We look for the thickness of a film with (110) faces at which TaW (CsCl type) has a density of states near the Fermi level of 1.31 states/eV per atom. A deviation of up to 0.03 states/eV per atom is accepted. Each run is a PBE calculation with PySCF 2.15.1. Runs can be done at 4.6, 6.9, 9.2 and 11.5 Å and nowhere else. Any answer has to come from one of these settings.

The first run, at 9.2 Å, gives 0.84 states/eV per atom. We are below the target. With one point the direction is unclear, so the next run is at 11.5 Å. It yields 0.80 states/eV per atom. That step moved away from the target. Going the other way, we try 6.9 Å. This gives 0.91 states/eV per atom. Not far enough yet. Continuing in the same direction, we try 4.6 Å. This gives 1.30 states/eV per atom. The result falls within the tolerance. The search is done, with four runs in total.